## Target mean nearest-neighbour distance for Pb4SeS3 (R-3m): search over shear strain between [1-100] and [0001]

The shear strain between [1-100] and [0001] is sought at which Pb4SeS3 (R-3m) has a mean nearest-neighbour distance of 2.9511 Å, to within 0.0020 Å. The mean nearest-neighbour distance is calculated with PET-OMAD-S using UPET. Calculations are available only at the following settings: 0, +1.5, +3 and +4.5 %.

The first run, at +1.5 %, gives 2.9549 Å. This is above the target, and a single run does not show which way to go, so a second run is made at +4.5 %. It gives 2.9339 Å. The target lies between the results at +1.5 % and +4.5 %, so the next run is at +3 %, between the two. It gives 2.9443 Å. Neither +1.5 % nor +3 % gives a result within the tolerance of the target value, although the target of 2.9511 Å lies between their results and no setting lies between them. The best available result is 2.9549 Å, at +1.5 %. By linear interpolation, the target would be reached near +2.0 %.